## Adjusting biaxial strain in the (010) plane to reach a target mean nearest-neighbour distance in In2Co3Pd3Bi2 (Pmm2)

We want the biaxial strain in the (010) plane at which In2Co3Pd3Bi2 (Pmm2) has a mean nearest-neighbour distance of 2.5342 Å, with a tolerance of 0.0004 Å. Each run is a PBEsol calculation in the unnamed code. For this question, the set of allowed settings is fixed: -1, 0, +1 and +2 %.

The first run, at 0 %, gives 2.5288 Å. The next run uses +2 % and gives 2.5340 Å. This choice follows from two facts: the value so far is too low, and stretching a crystal usually moves its atoms apart. This result is within the tolerance, and the search ends after two runs.